At what pressure does the density of Al3B3As2N4 (P3m1) come to 3.741 g/cm³, give or take 0.020 g/cm³? This search answers the question with r2SCAN+D3(BJ) calculations run in VASP. Runs are available at 0, 1.5, 3 and 4.5 GPa and at no other settings.

Starting at 0 GPa, we get a result of 3.409 g/cm³. The value obtained so far is too low. Since pressure raises the density, the next run uses 3 GPa, which gives 3.644 g/cm³. Fitting a straight line through the last two runs, we expect the target near 4.2 GPa. The closest setting available is 4.5 GPa, and there the result is 3.734 g/cm³. This is within the tolerance, so the search is complete.